# Which biaxial strain in the (0001) plane gives SiGe7 (P3m1) the mean nearest-neighbour distance I wanted

The question is at which biaxial strain in the (0001) plane the mean nearest-neighbour distance of SiGe7 (P3m1) reaches 2.4607 Å, within 0.0010 Å. I answered it with MACE-MPA-0 calculations in MACE. My runs are limited to -1, -0.5, 0, +0.5 and +1 %, with nothing in between.

I started at 0 % and got 2.4511 Å. So far the value is too low. We know that stretching a crystal usually moves its atoms apart, so the next setting I tried was +0.5 %. It gave 2.4569 Å.

From a linear estimate on the last two runs, the target should be at about +0.83 %. I went with +1 %, the nearest option, and it gives 2.4611 Å. That meets the target within the tolerance, after three runs.

Here are all the runs I just described, in the order I made them:

| strain (%) | mean nearest-neighbour distance (Å) |
|---|---|
| 0 | 2.4511 |
| 0.5 | 2.4569 |
| 1 | 2.4611 |